The question was at which pressure CoGe (P2_13) would have a density of 9.06 g/cm³, to within 0.02 g/cm³. Calculations with PBEsol in the unnamed plane-wave code were used to answer it. The only settings at which runs could be carried out were -2, -1, 0, 3, 15, 30, 50, 75 and 100 GPa.

The search began at 0 GPa, with a result of 9.17 g/cm³. At this point the value was too high. From physics, pressure raises the density. Following this, -1 GPa was run next and gave 9.12 g/cm³. A linear estimate from the last two runs put the target at about -2.2 GPa. The closest setting available was -2 GPa, and the run there gave 9.07 g/cm³. This result was close enough to the target of 9.06 g/cm³, and the search was stopped after three runs.

Every calculation mentioned so far is shown in the table below, listed in the order in which it was run.

```
pressure (GPa)  density (g/cm³)
0                          9.17
-1                         9.12
-2                         9.07
```